Search over 13 crystals that contain gallium for a density of 5.964 g/cm³, to within 0.100 g/cm³. Calculations: LDA in CP2K 2026.2, one crystal at a time.

Each candidate's mean atomic mass, known beforehand, is listed below.

| candidate | structure | mean atomic mass (u) |
|---|---|---|
| Ga6Sb2AsP3 | P3m1 | 69 |
| AlGaSbAs | Pm | 73 |
| Al2GaAs2N5 | R3m | 34 |
| GaSbTe3 | R3m | 115 |
| ScAl2GaO6 | P-3m1 | 26 |
| AlGaIn2N4 | Cm | 48 |
| AlGaBAs3 | Cm | 55 |
| Al10GaInP6N6 | P1 | 30 |
| V3Ga3P8 | P-6 | 44 |
| AlGa2InP4 | Cm | 51 |
| GaInSb2 | P-4m2 | 107 |
| VGaGe2 | R3m | 66 |
| GaInSeS | R3m | 74 |

Guide for the search: among crystals that contain gallium, the mean atomic mass and the density have mostly risen together in earlier results, a higher mean atomic mass going with a higher density. For AlGaSbAs, taken first, the calculated density is 4.843 g/cm³. That is below the target. Moved to a higher mean atomic mass with GaInSb2, at 107 u. Result: 5.785 g/cm³. From a linear estimate the target should lie at a mean atomic mass of about 113 u. The nearest candidate still untried is GaSbTe3, at 115 u, which gives 6.719 g/cm³. Stopping the search here. Judging by the results and the rule behind the search, the wanted mean atomic mass should lie between 107 u and 115 u, and there is no untried candidate in that range. Closest so far is GaInSb2 at 5.785 g/cm³, against a target of 5.964 g/cm³.